Among 13 films with (110) faces, we look for one whose minimum direct gap is 4.988 eV, to within 0.200 eV. Each candidate is calculated in turn with PBEsol, using the unnamed plane-wave code. Previous calculations provide the mean nearest-neighbour distance for all candidates. They are shown in the table that follows.

```
candidate      crystal structure                    film  mean nearest-neighbour distance (Å)
MgO(110)               rock salt                  11.9 Å                               2.0523
GaP(110)                       –  10 Å, P at the surface                               2.3359
HgTe(110)            zinc blende                  14.0 Å                               2.7704
MgZnO2(110)               P4/mmm                  17.0 Å                               2.1123
MgZnTe2(110)               I-42d                   6.7 Å                               2.6206
MgZn4O5(110)              I4/mmm                   8.5 Å                               2.1101
SnSeS(110)                  Imma                   8.0 Å                               2.5573
InP(110)             zinc blende                  10.4 Å                               2.5275
SrGeF6(110)                Fm-3m                  11.9 Å                               1.8740
LiF(110)               rock salt                   9.9 Å                               1.9363
CuCl(110)            zinc blende                  11.2 Å                               2.2347
Sr2ZnAsP(110)             Cmc2_1                  16.3 Å                               2.6338
AlAs(110)            zinc blende                   6.0 Å                               2.4436
```

Earlier results for films with (110) faces show that those with a larger mean nearest-neighbour distance mostly have a smaller minimum direct gap. This guides the choice of the next candidate. For MgO(110), the first candidate, the calculation gives a minimum direct gap of 2.152 eV. The result lies below the target. We therefore turn to a crystal with a smaller mean nearest-neighbour distance, namely SrGeF6(110) (1.8740 Å), and obtain 4.862 eV. SrGeF6(110) meets the target with 4.862 eV, after two runs.